A target longitudinal speed of sound among crystals of space group Cm

Among 11 crystals of space group Cm, I searched for one whose longitudinal speed of sound is 4.60 km/s to within 0.10 km/s. Each candidate was calculated separately with MACE-MPA-0 in MACE. I start from the mean nearest-neighbour distance of the candidates, which earlier calculations have already determined. The values are listed below.

```json
[
  {"candidate": "ScZn2Al3O8", "mean nearest-neighbour distance (Å)": 1.9307},
  {"candidate": "Ta3Nb2P5", "mean nearest-neighbour distance (Å)": 2.5071},
  {"candidate": "Si10GePb", "mean nearest-neighbour distance (Å)": 2.3860},
  {"candidate": "GaInBiAs", "mean nearest-neighbour distance (Å)": 2.6376},
  {"candidate": "Ta3Nb4VC5N3", "mean nearest-neighbour distance (Å)": 2.1858},
  {"candidate": "NiPtRu2", "mean nearest-neighbour distance (Å)": 2.6099},
  {"candidate": "Hg2SeS", "mean nearest-neighbour distance (Å)": 2.6323},
  {"candidate": "NiCu4Ag", "mean nearest-neighbour distance (Å)": 2.5630},
  {"candidate": "CdCu2SiSeS3", "mean nearest-neighbour distance (Å)": 2.2762},
  {"candidate": "Cu2GeSe3", "mean nearest-neighbour distance (Å)": 2.3942},
  {"candidate": "Ca5MgSe6", "mean nearest-neighbour distance (Å)": 2.7529}
]
```

To choose among the candidates, I rely on earlier results for crystals of space group Cm, which show that those with a larger mean nearest-neighbour distance mostly have a lower longitudinal speed of sound.

I began with ScZn2Al3O8, whose longitudinal speed of sound I calculated as 8.06 km/s.

Since the value exceeds the target, I took Ta3Nb2P5, whose mean nearest-neighbour distance is larger at 2.5071 Å. The result was 5.98 km/s.

The result is above the target. Next came GaInBiAs, with a larger mean nearest-neighbour distance of 2.6376 Å, which gave 3.16 km/s.

By a linear estimate from the last two results, the target corresponds to a mean nearest-neighbour distance near 2.5710 Å. The closest candidate left is NiCu4Ag, at 2.5630 Å. It gave 4.58 km/s.

That matches the target of 4.60 km/s within the tolerance, so this is the crystal I was after.